### Finding the strain along [111] under uniaxial stress at which Cs2PtCl6 (Fm-3m) attains a chosen volume per atom

Using SCAN in VASP, I searched for the strain along [111] under uniaxial stress at which the calculated volume per atom of Cs2PtCl6 (Fm-3m) equals 30.01 Å³ to within 0.01 Å³. Calculations can be carried out only at the following settings: -0.5, 0, +0.5 and +1 %.

My first run used 0 % and gave a value of 29.92 Å³.

It is known that stretching a crystal usually gives it more volume. As my value so far was too low, I moved to +0.5 %, where the calculation gave 30.01 Å³.

This is close enough to 30.01 Å³ to fall within the tolerance, so no further runs were needed.